## Selecting a crystal from films with (001) faces by its electron affinity

In this section I try to find which of 11 films with (001) faces has an electron affinity of 4.50 eV to within 0.09 eV, calculating the electron affinity of one candidate after another with r2SCAN in GPAW.

From earlier calculations, the band gap is available for every candidate, as shown in the following table.

| candidate | crystal structure | film | band gap (eV) |
|---|---|---|---|
| PtSnSe(001) | P2_13 | 6.4 Å | 0.846 |
| MgTi2O5(001) | Cmcm | 10.0 Å | 2.712 |
| TiO2(001) | Pnma | 9.0 Å | 3.011 |
| AgCl(001) | rock salt | 5.4 Å | 1.883 |
| MgO(001) | rock salt | 12.6 Å | 4.343 |
| CsAgCl2(001) | Cmcm | 11.1 Å | 3.281 |
| Pb3Se2S(001) | Immm | 12.8 Å | 1.193 |
| KHgSe(001) | C2/m | 14.5 Å | 1.122 |
| InAs(001) | Pa-3 | 3.8 Å | 1.969 |
| RuTe2(001) | Pa-3 | 12.8 Å | 0.547 |
| GaAs(001) | Pa-3 | 7.1 Å | 1.597 |

Since earlier results for films with (001) faces show that a larger band gap generally comes with a smaller electron affinity, this was used as a guide in the search.

Starting with Pb3Se2S(001), the electron affinity comes out as 3.65 eV. This is too low, so the next candidate should have a smaller band gap: RuTe2(001), with a band gap of 0.547 eV, which gives 4.50 eV. This value is sufficiently close to the target, so this crystal is the one the search was aiming for.